## Finding a suitable ionisation energy among films with (11-20) faces

Using AM05 in SIESTA 5.4.2, we calculate the ionisation energy of 14 films with (11-20) faces one at a time until one reaches 4.55 eV, within 0.07 eV. All calculations start from crystal structures that were first relaxed with PBE. Earlier calculations provide the band gap for all of the candidates, summarised in the table that follows.

| candidate | crystal structure | film | band gap (eV) |
|---|---|---|---|
| In5AsP4(11-20) | R3m | 8.5 Å | 1.28 |
| CsMgCl3(11-20) | P6_3/mmc | 11.2 Å | 5.03 |
| Si2GeSn(11-20) | P3m1 | 8.2 Å, H-capped | 1.35 |
| In3As2P(11-20) | P3m1 | 8.6 Å | 1.05 |
| CdZnS2(11-20) | P3m1 | 4.0 Å | 2.99 |
| Al5As3P2(11-20) | R3m | 6.0 Å | 0.27 |
| Al2In3P5(11-20) | R3m | 4.1 Å | 2.08 |
| Si(11-20) | R-3 | 16.5 Å, H-capped | 0.24 |
| AlGaSbAs(11-20) | R3m | 4.2 Å | 1.62 |
| GaInP2(11-20) | P3m1 | 8.1 Å | 1.72 |
| Al2BiAs(11-20) | P3m1 | 6.4 Å | 0.31 |
| Al4SbAs2P(11-20) | R3m | 8.2 Å | 0.94 |
| MgCdSe2(11-20) | P3m1 | 6.5 Å | 2.37 |
| Cd4SeS3(11-20) | P3m1 | 10.6 Å | 1.73 |

The choice of candidates is guided by earlier results for films with (11-20) faces, in which a larger band gap usually came with a higher ionisation energy. Starting with In5AsP4(11-20), we obtain an ionisation energy of 5.02 eV. As the value is too high, the next candidate should have a smaller band gap. For Al2BiAs(11-20), with 0.31 eV, the calculation gives 4.50 eV. The search thus ends with this crystal, which matches the target of 4.55 eV within the tolerance. In total it took two runs.